At which share of Pt replaced by Pd does the Debye temperature of PtSi (Pnma) reach 337.2 K, to within 4.0 K? We answer this with r2SCAN calculations in the unnamed plane-wave code. Runs are possible only at the following settings: 0, 25, 50, 75 and 100 %.

We start at 50 % and obtain 375.4 K. We are above the target and cannot yet tell which way to move, so we run at 75 %. The result is 393.6 K.

The last step went the wrong way, so we turn to 0 %, on the other side. It gives 335.4 K. This is within the tolerance, so the search ends here. An interpolation between the runs puts the exact value of 337.2 K at about 2.3 %.